For WS2 (R3m), find the strain along [0001] under uniaxial stress that gives an effective hole mass of 0.59 mₑ, within 0.01 mₑ. Method PBE+D3(BJ), program VASP. Runs are possible only at -1, 0, +1 and +2 %.

First run at 0 %: 0.62 mₑ. The value is above target. One run does not show which way to go, so +1 % is tried next, giving 0.65 mₑ.

A straight line through the last two results points to about -1.0 %. -1 % is the nearest setting and gives 0.59 mₑ. This lies within tolerance. No further runs are needed.